Screening crystals of space group Pm that contain sulfur for a target band gap

The search covers 14 crystals of space group Pm that contain sulfur for a band gap of 1.326 eV, within 0.100 eV. Each candidate is run separately with r2SCAN in VASP. All crystal structures had been relaxed with another method, PBEsol, before these runs. Known mean atomic mass of the candidates:

```
candidate      mean atomic mass (u)
Pb2SeSO6                       62.1
Al4C2SO                        22.5
GaSbTe2S                       95.7
Mg2ZnCdS3O                     42.3
Pt4Te2Se3S3                   114.1
AlIn3S4                        62.5
BiSbTe2S                      123.6
Zr3HfS8                        59.1
Ta2W2Te6SeS                   133.9
MgZn2Hg2Te3S2                 100.3
Sb4SeS3I4                      97.5
Mg2Cd2TeSeS2                   68.0
Hg4Te2SeS                     146.1
Cd2SeSO6                       43.2
```

For crystals of space group Pm that contain sulfur, earlier results suggest that the band gap is mostly smaller where the mean atomic mass is higher, so the choice follows the mean atomic mass.

AlIn3S4 comes first. Its band gap is 1.692 eV. This is too high. The next candidate should have a higher mean atomic mass. Mg2Cd2TeSeS2, at 68.0 u, gives 1.417 eV. Mg2Cd2TeSeS2 meets the target with 1.417 eV, after two runs.